We look for a density of states near the Fermi level of 0.63 states/eV per atom, within 0.04 states/eV per atom, among 9 films that contain titanium. Each candidate is calculated separately. The method is PBE, the program Quantum ESPRESSO.

The table shows the mean nearest-neighbour distance for each candidate. These values come from earlier calculations.

| candidate | crystal structure | film | mean nearest-neighbour distance (Å) |
|---|---|---|---|
| ZrTiSi4(010) | P2_1/m | 7.3 Å | 2.4901 |
| TiSi(010) | Pnma | 5.5 Å | 2.4497 |
| Ti4Co(10-10) | – | 13 Å, Co at the surface | 2.5963 |
| ZrTiNi2(010) | – | 10 Å, Ti at the surface | 2.5500 |
| Ti2CrN3(110) | I4/mmm | 6.3 Å | 2.0307 |
| Ti2Al3Cu(010) | Cm | 3.8 Å | 2.5268 |
| Zr2Ti3N5(110) | – | 8 Å, Zr at the surface | 2.1040 |
| Ti3Sn(111) | Cu3Au type | 4.8 Å | 2.7587 |
| TiNbO4(100) | I-4m2 | 5.9 Å | 1.9101 |

For films that contain titanium, earlier results link mean nearest-neighbour distance and density of states near the Fermi level. Where the mean nearest-neighbour distance is larger, the density of states near the Fermi level is mostly higher too. This helps us pick candidates. We begin with Ti2CrN3(110) and obtain 0.29 states/eV per atom. The result is too low. A crystal with a larger mean nearest-neighbour distance should help. We choose Zr2Ti3N5(110), at 2.1040 Å, and get 0.56 states/eV per atom. This is too low. So we pick a crystal with a larger mean nearest-neighbour distance: TiSi(010), with 2.4497 Å. It gives 0.61 states/eV per atom. This is the crystal we want. It took three runs to find it.